# Searching crystals that contain oxygen for a chosen heat capacity at 300 K

Which of 14 crystals that contain oxygen has a heat capacity at 300 K of 19.0 J/(K·mol of atoms), within 0.3 J/(K·mol of atoms)? We calculate the heat capacity at 300 K of one candidate at a time with r2SCAN in VASP. Each candidate's volume per atom comes from earlier calculations and appears in the table below.

| candidate | structure | volume per atom (Å³) |
|---|---|---|
| CoPdO2 | R-3m | 10.267 |
| La2O3 | R-3c | 17.566 |
| SiO2 | I-42d | 15.032 |
| NbInO4 | P2/c | 12.127 |
| SrAuO2 | P4/mmm | 15.170 |
| VAlO4 | Cmcm | 10.767 |
| BeO | P4_2/mnm | 7.140 |
| ScNbO4 | P2/c | 11.685 |
| Ba2ZrTiO6 | Fm-3m | 13.763 |
| TiO2 | I4_1/amd | 11.470 |
| HfSi2SnO8 | Cmmm | 9.982 |
| Sc3InO | Pm-3m | 17.545 |
| VGaO4 | Cmcm | 11.525 |
| Sr2CuO3 | Immm | 14.549 |

Among crystals that contain oxygen, a larger volume per atom mostly goes with a higher heat capacity at 300 K, according to earlier results. The search uses this to pick its next candidate. We begin with VAlO4, which gives 16.9 J/(K·mol of atoms). To raise the value, we try NbInO4, with a volume per atom of 12.127 Å³, which is larger. It returns 19.0 J/(K·mol of atoms). This is the crystal the search is after, found after two runs.